## Biaxial strain in the (001) plane required for a target volume per atom in GaAs (zinc blende)

The biaxial strain in the (001) plane at which the volume per atom of GaAs (zinc blende) reaches 24.78 Å³, within 0.05 Å³, is sought by calculations with GFN1-xTB in tblite. The available settings are limited to 0, +1.5, +3 and +4.5 %.

A first run is made at 0 % and gives 24.10 Å³. Because stretching a crystal usually gives it more volume, and the value so far is too low, the search was moved to +1.5 %. A value of 24.44 Å³ was found.

By linear estimate, the target should be reached at about +3.0 %. The next run is therefore made at +3 %, which gives 24.75 Å³. This lies within the tolerance of the target, and the search is stopped here.